Finding a crystal with a given electron affinity among films that contain aluminium

We search 10 films that contain aluminium for one with an electron affinity of 3.816 eV, within 0.020 eV. One candidate at a time is calculated with PBE+D3(BJ) in GPAW. Before these calculations, the structures had been relaxed with PBE, which is a different method. The table below lists the band gap for each candidate. These values come from earlier calculations.

| candidate | crystal structure | film | band gap (eV) |
|---|---|---|---|
| AlGa2SbAs2(11-20) | P3m1 | 4.2 Å | 1.5 |
| Al3AsN2(100) | Imm2 | 8.2 Å | 1.5 |
| AlGa2Sb2As(100) | Imm2 | 8.6 Å | 0.5 |
| AlSb(110) | zinc blende | 13.2 Å | 0.7 |
| Al5B5As2N8(11-20) | – | 7 Å, As at the surface | 1.4 |
| GaAlP2(11-20) | P3m1 | 3.9 Å | 2.1 |
| AlGaO3(100) | C2/m | 11.8 Å | 3.0 |
| AlGaBiSb(11-20) | – | 9 Å, Bi at the surface | 0.6 |
| AlGaInAs3(11-20) | P3m1 | 8.3 Å | 1.2 |
| Al2O3(100) | C2/m | 11.6 Å | 4.3 |

For films that contain aluminium, earlier results give a useful rule: when the band gap is larger, the electron affinity is mostly smaller. The choice below follows this rule.

1. The first candidate is AlSb(110). Its electron affinity comes out as 4.122 eV.
2. To lower the result, we choose a larger band gap. The candidate AlGa2SbAs2(11-20) (1.5 eV) gives 3.540 eV.
3. From the last two results, a straight line points to a band gap near 1.1 eV. AlGaInAs3(11-20) is nearest among those left, with 1.2 eV, and gives 3.921 eV.
4. Linear estimate: a band gap of about 1.3 eV. Nearest candidate left: Al5B5As2N8(11-20), with 1.4 eV. Result: 3.798 eV.

This result is within the tolerance, so this is the crystal being sought.